We want to find the biaxial strain in the (110) plane at which In2Ge2O7 (Fd-3m) has a volume per atom of 10.39 Å³, give or take 0.01 Å³. To find it, we run r2SCAN calculations in the unnamed plane-wave code. The available settings are limited to -1, -0.5, 0, +0.5 and +1 %.

The first run, at 0 %, gives 10.49 Å³.
Our current value is too high, and stretching a crystal usually gives it more volume. The search therefore moves to -0.5 %, which gives 10.44 Å³.
A straight line through the last two runs reaches the target at about -1.00 %. The nearest setting available is -1 %, which gives 10.39 Å³.
That is within the tolerance, so the search ends here.